# Strain along [1-100] under uniaxial stress and the uniaxial stress of MoC (WC type): locating a target value

Exercise: at which strain along [1-100] under uniaxial stress does the uniaxial stress of MoC (WC type) reach 4.958 GPa, within 1.000 GPa? We answer this with calculations using BEEF-vdW in VASP. The runs can be done at -2, -1, +1 and +2 %. No other settings are possible.

The first run is at -2 %. It gives -11.452 GPa. We have a value that is too low. It is known that more stretching needs more tensile stress. This points to -1 % as the next setting. That run gives -5.679 GPa. By a linear estimate, the target is reached at about +0.8 %. We take +1 %, the nearest setting. The run gives 5.403 GPa. This value is close enough to the target of 4.958 GPa. The search stops here.